# Finding the biaxial strain in the (010) plane that gives LiAl4Cu3O8 (C2) a chosen volume per atom

The question is which biaxial strain in the (010) plane brings the volume per atom of LiAl4Cu3O8 (C2) to 11.627 Å³, within 0.007 Å³. Runs with SevenNet-l3i5 in SevenNet are used to find it. The calculations are available only at the following settings: -1.5, -1, -0.5 and 0 %.

The initial setting is 0 %. It gives 11.722 Å³. It is known that stretching a crystal usually gives it more volume. With the current value too high, this fixes the side on which the next setting lies. The run at -0.5 % gave 11.674 Å³.

Following a straight line through the two latest results, the target should lie near -0.99 %. The run is made at -1 % and yields 11.626 Å³. This result lies within the tolerance, so the search ends here.